### Which biaxial strain in the (001) plane brings GeO2 (rutile) to the wanted strain normal to the plane?

This report tracks a search: we vary the biaxial strain in the (001) plane for GeO2 (rutile) until its strain normal to the plane reaches -0.71 % within 0.20 %, calculating with PBE in CP2K 2026.2. At present the workflow accepts just the settings -3, -1.5, +1.5 and +3 %.

We start at +3 % and get -1.58 %. The result so far is too low. Since a crystal that is stretched in a plane usually gets thinner across it, the search moves to +1.5 %, which gives -0.84 %. The value is close enough to -0.71 %, so no further runs follow.